Tuning the lattice parameter a of BaTiO3 (cubic perovskite) through the share of Ba replaced by Sr

To find the share of Ba replaced by Sr at which BaTiO3 (cubic perovskite) attains a lattice parameter a of 3.963 Å, within 0.004 Å, we performed a series of PBE calculations with the unnamed plane-wave code. Since runs are possible only at 0, 33.3, 66.7 and 100 %, the answer is restricted to these values.

The search started from 0 %, which gives a value of 4.019 Å. With the first run at the edge of the range giving too high a value, the search could continue in one direction only, and the run at 66.7 % then gave 3.965 Å. This is close enough to the target of 3.963 Å to fall within the tolerance, which ended the search.